Which strain along [010] under uniaxial stress brings the band gap of TiSiO4 (P2) to 3.62 eV, give or take 0.01 eV? Runs with AM05 in VASP settle it. These calculations start from structures that had already been relaxed with r2SCAN. The available runs cover -3.6, -2.4, -1.2 and 0 % and nothing in between.

Starting from 0 %, the calculation gives 3.49 eV. The search began at one boundary of the settings, where the value proved too low. Moving to the only side left, it tries -1.2 % and finds 3.55 eV. A linear estimate from the last two results points to about -2.6 %. We run the nearest available setting, -2.4 %, and get 3.58 eV. Treating the change between the last two runs as linear, we expect the target near -4.0 %. The run at -3.6 %, the nearest available, gives 3.62 eV. This result falls inside the tolerance, and the search stops here.